Finding the shear strain between [11-20] and [1-100] that gives Li (hcp) a chosen minimum optical phonon frequency

The aim is to find the shear strain between [11-20] and [1-100] that brings the minimum optical phonon frequency of Li (hcp) to 123.2 cm⁻¹ within 1.0 cm⁻¹. We calculate this with MEAM in LAMMPS. We compute this quantity only at 0, +1.8, +3.6 and +5.4 %.

We start at 0 % and obtain 128.8 cm⁻¹. Because the first run sits at an extreme setting and its value exceeds the target, every remaining candidate lies on one side. The next run uses +1.8 % and yields 123.1 cm⁻¹. With this value inside the tolerance around the target of 123.2 cm⁻¹, the search concludes.